Using TM in VASP, we searched for the biaxial strain in the (001) plane at which Al3AsN2 (I-4m2) has a mean nearest-neighbour distance of 2.020 Å, within 0.001 Å. Only -1.5, -0.75, 0, +0.75 and +1.5 % are available as settings for the runs.

Starting at 0 %, we obtain 2.015 Å. It is known that stretching a crystal usually moves its atoms apart. The result so far was too low, so the next setting was +0.75 %. This gave 2.017 Å.

From a straight line through the last two results, the target lies at about +1.88 %. At +1.5 %, the closest setting, the value is 2.020 Å. The result is close enough to 2.020 Å, so no further runs were needed.